## Finding the biaxial strain in the (0001) plane for a target minimum direct gap in LuYSe2F2 (R-3m)

At which biaxial strain in the (0001) plane does the minimum direct gap of LuYSe2F2 (R-3m) come to 3.22 eV, within 0.02 eV? This is answered with calculations in the unnamed plane-wave code, using r2SCAN+D3(BJ). We can run calculations at the following settings only: -1.6, -0.8, 0, +0.8 and +1.6 %.

A first calculation at 0 % yields 3.14 eV. The result is below the target. A single run gives no direction. So a second run follows at +1.6 %, and it gives 3.31 eV. By a linear estimate, the target lies at about +0.75 %. We take the nearest available setting, +0.8 %. The result is 3.22 eV. This value is close enough to 3.22 eV. The search ends after three runs.